For TiAl2 (Cmmm), the mean nearest-neighbour distance depends on biaxial strain in the (001) plane. The aim is a value of 2.672 Å, within 0.002 Å. The calculations are done with LDA in GPAW. The settings at which a calculation may be performed are restricted to -1.5, -0.75, 0, +0.75 and +1.5 %.

A first calculation at 0 % gives 2.686 Å. So far the result was too high. It is known that stretching a crystal usually moves its atoms apart. That pointed to -1.5 % as the next setting. The run gave 2.659 Å. Draw a straight line through the last two results. It meets the target near -0.78 %. The closest setting is -0.75 %, which gives 2.673 Å. The target is 2.672 Å, and this is within the tolerance. We stop here.

Below is a summary of all runs. They follow the order in which they were carried out.

```
strain (%),mean nearest-neighbour distance (Å)
0,2.686
-1.5,2.659
-0.75,2.673
```